Using PBE in Quantum ESPRESSO 7.5, the band gap is calculated for candidates from 10 films with (100) faces in turn until one lies within 0.1 eV of 2.5 eV. For each candidate, the mean nearest-neighbour distance from earlier calculations is given below.

| candidate | crystal structure | film | mean nearest-neighbour distance (Å) |
|---|---|---|---|
| HfGeO4(100) | I-4m2 | 5.8 Å | 1.873 |
| Sr2ZrTiO6(100) | I4/m | 8.5 Å | 2.060 |
| YSc2InN4(100) | I-4m2 | 9.4 Å | 2.228 |
| Ti2NbN3(100) | C2/m | 6.5 Å | 2.062 |
| MgSiN2(100) | Pna2_1 | 10.6 Å | 1.790 |
| Al2Ga3P5(100) | I-4m2 | 7.8 Å | 2.354 |
| Sc5AlN6(100) | C2/m | 13.4 Å | 2.161 |
| NbVO5(100) | Pmn2_1 | 3.7 Å | 1.742 |
| MgO(100) | P4_2/mnm | 5.6 Å | 1.880 |
| Hf3TiNb2N6(100) | C2/m | 13.4 Å | 2.176 |

The candidates are films with (100) faces. For such films with (100) faces, earlier results link a larger mean nearest-neighbour distance with a smaller band gap in most cases. The choice relies on this link.

The first candidate is Ti2NbN3(100), with a band gap of 0.0 eV. Below target. Next is NbVO5(100), chosen for its smaller mean nearest-neighbour distance (1.742 Å), with the result 2.4 eV. This is within the tolerance. The search ends after two runs with this crystal.